### Determination of the biaxial strain in the (0001) plane at which Co7NiSi8 (R3) attains a specified volume per atom

This entry determines, by calculations with PBEsol in VASP, the biaxial strain in the (0001) plane that brings the volume per atom of Co7NiSi8 (R3) to 10.497 Å³ within 0.020 Å³. The available runs are limited to the settings -1.5, -0.75, 0, +0.75 and +1.5 %.

The search begins at 0 %, which gives 10.604 Å³.

It is known that stretching a crystal usually gives it more volume. With the current value too high, the appropriate next setting is therefore -0.75 %, giving 10.506 Å³. The result meets the target within the tolerance, and the search stops here, after two runs.